The study searches 11 crystals that contain oxygen for one with a mean nearest-neighbour distance of 2.008 Å, within 0.020 Å. We compute the mean nearest-neighbour distance for one candidate after another, using PBEsol in the unnamed plane-wave code. Each candidate comes with a known mean atomic mass, listed below.

```
candidate,structure,mean atomic mass (u)
Sc2In4O9,Cm,46
BaZr2PbO6,Fm-3m,62
Mg3CoO4,Pm,24
La2TiInO6,R-3,54
BiVO4,P4/mmm,54
SiO2,P6_422,20
SbPO4,P2_1/m,36
TiVO4,I-4m2,27
AlFeBi2O6,Fm-3m,60
SiO2,P4_12_12,20
Al2CoO4,spinel,25
```

The choice follows a trend in earlier results for crystals that contain oxygen: a higher mean atomic mass usually comes with a larger mean nearest-neighbour distance.

For BiVO4, the first candidate, we obtain a mean nearest-neighbour distance of 2.131 Å. Too high. The next candidate, Sc2In4O9, has a lower mean atomic mass (46 u) and yields 2.121 Å. Since the value lies above the target, we choose a lower mean atomic mass and calculate SbPO4 (36 u), which gives 1.652 Å. The screening stops at this point. For the target of 2.008 Å, the results so far and the guiding rule call for a mean atomic mass between 36 u and 46 u. None of the candidates still untried lies in that interval. Of the crystals computed, Sc2In4O9 comes closest, with 2.121 Å.